The goal is to find, among 13 crystals of three elements, one with a minimum direct gap of 1.2 eV to within 0.1 eV. We compute the minimum direct gap candidate by candidate, using HSE06@PBE in GPAW 26.7.0. Before any of these calculations, the crystal structures had been relaxed with r2SCAN, which is another method. Already known for each candidate is its mean atomic mass, shown below.

<table>
<tr><th>candidate</th><th>structure</th><th>mean atomic mass (u)</th></tr>
<tr><td>Sr2NCl</td><td>R-3m</td><td>56.2</td></tr>
<tr><td>KPt2S3</td><td>R-3m</td><td>87.6</td></tr>
<tr><td>Zn3Te2Se</td><td>C222</td><td>88.4</td></tr>
<tr><td>Pb4Te3Se</td><td>C2/m</td><td>161.3</td></tr>
<tr><td>Be4Se3S5</td><td>P1</td><td>36.1</td></tr>
<tr><td>In2PbO4</td><td>Ama2</td><td>71.5</td></tr>
<tr><td>LiAsSe2</td><td>Cc</td><td>60.0</td></tr>
<tr><td>Si3SnO8</td><td>P2/m</td><td>27.6</td></tr>
<tr><td>CsSnI3</td><td>cubic perovskite</td><td>126.5</td></tr>
<tr><td>Y2CdS4</td><td>spinel</td><td>59.8</td></tr>
<tr><td>LiTaS2</td><td>P6_3/mmc</td><td>63.0</td></tr>
<tr><td>SiGe3O8</td><td>Cmmm</td><td>31.2</td></tr>
<tr><td>AgReO4</td><td>I4_1/a</td><td>59.7</td></tr>
</table>

Earlier results for crystals of three elements show that those with a higher mean atomic mass mostly have a smaller minimum direct gap, so we use that to choose. Our first calculation is for LiTaS2, which comes to 2.1 eV. The value is too high. A crystal with a higher mean atomic mass is taken next, Zn3Te2Se (88.4 u), and gives 1.1 eV. Here we have it: this crystal is the one we wanted.